Worked example: finding the shear strain between [11-20] and [1-100] at which Al3AsP2 (P3m1) reaches a chosen minimum direct gap

Let us find the shear strain between [11-20] and [1-100] at which Al3AsP2 (P3m1) reaches a minimum direct gap of 2.32 eV, to within 0.01 eV. We try settings one at a time, calculating each with GPAW 26.7.0 at the PBE+D3 level. Keep in mind that the geometries come from an earlier relaxation with PBEsol. The available settings are limited to 0, +1.12, +2.25 and +3.38 %.

Our first try is at 0 %, and it comes out at 2.41 eV.
We began at one end of the range and got a value above the target. The search can only continue in one direction now. Trying +2.25 % gives 2.31 eV.
We are done. At +2.25 % the result is 2.31 eV, close enough to the target of 2.32 eV, after two runs in total.